Using VASP with r2SCAN, we calculate the mean nearest-neighbour distance of 12 crystals of space group P4/mmm one at a time until one comes within 0.03 Å of 2.07 Å. We already know the mean atomic mass of each candidate, collected in the table below.

| candidate | mean atomic mass (u) |
|---|---|
| BaSrPb2O6 | 73.5 |
| SrAl2SnO6 | 35.6 |
| GeSnS2 | 63.9 |
| CsRbH2 | 55.1 |
| Al6Ni5Rh | 46.5 |
| NbTeF2 | 64.6 |
| La2ScAlS6 | 54.2 |
| RbHf2GaO6 | 60.8 |
| Al2Ir | 82.1 |
| TiMoN2 | 43.0 |
| K2TaVO6 | 40.6 |
| CaZr2PbO6 | 52.6 |

The choice is guided by earlier results for crystals of space group P4/mmm: those whose mean atomic mass is higher mostly have a mean nearest-neighbour distance that is larger.

First up is SrAl2SnO6, which gives 1.99 Å. Since the result is below the target, the next candidate should have a higher mean atomic mass. We pick K2TaVO6 (40.6 u), which gives 2.08 Å. That makes it the crystal the search was after, and it ends after two runs.